At which biaxial strain in the (001) plane would the minimum direct gap of Ba2Bi2O5 (P2_1/c) come to 2.50 eV, within 0.01 eV? We answered this with r2SCAN runs in VASP. Runs were possible only at -2.4, -1.2, 0, +1.2 and +2.4 %.

The first run, at 0 %, gave 2.39 eV. The result fell short of the target. To find the direction, a second run followed at +1.2 %, which gave 2.36 eV. The direction was wrong, so we turned to -2.4 % on the opposite side. This gave 2.50 eV. The value was within the tolerance, which ended the search.